In this exercise, the biaxial strain in the (0001) plane is varied until the volume per atom of Cd3TeSeS (P3m1) equals 28.0 Å³ within 0.1 Å³. The values are calculated with Stillinger-Weber using LAMMPS. Runs may be carried out at -1.5, 0, +1.5 and +3 %, and at no other settings.

The first run, at 0 %, gives 28.6 Å³.

As the value found so far is too high and stretching a crystal usually gives it more volume, the search continues with -1.5 %. The result at this setting is 28.0 Å³.

This lies within the tolerance of the target, and the search ends here after two runs.